### Finding the share of Ti replaced by Hf that gives TiN (rock salt) the lattice parameter a we want

Our goal here is a lattice parameter a of 4.3440 Å for TiN (rock salt), within 0.0100 Å. We vary the share of Ti replaced by Hf and calculate each setting with SevenNet-l3i5 in SevenNet 0.13.0. The settings we can actually compute are 0, 25, 50, 75 and 100 %, and that is the full list.

Our first try is at 100 %, and it comes out at 4.5371 Å. Starting at an end of the range, we get a value that is too high. That leaves one direction to search in. 50 % comes next and gives 4.4169 Å.

A straight line through our last two results says about 20 %. We pick 25 %, the setting nearest to it, and get 4.3400 Å. That is within the tolerance, so we stop here after three runs.

Here are all the runs we just went through, in the order we made them.

| share replaced (%) | a (Å) |
|---|---|
| 100 | 4.5371 |
| 50 | 4.4169 |
| 25 | 4.3400 |